We want the biaxial strain in the (001) plane at which Al2GaInP4 (Cm) has a density of 3.592 g/cm³. A deviation of up to 0.010 g/cm³ is acceptable. The calculations use PET-OMat-S in UPET. Runs are possible only at the settings -4.5, -3, -1.5 and 0 %.

The first run is at -3 %. It gives 3.524 g/cm³. The value so far is too low. We know that stretching a crystal usually lowers its density. This tells us which side to search. The next setting is -4.5 %, and it gives 3.591 g/cm³. This lies within the tolerance, so we are done.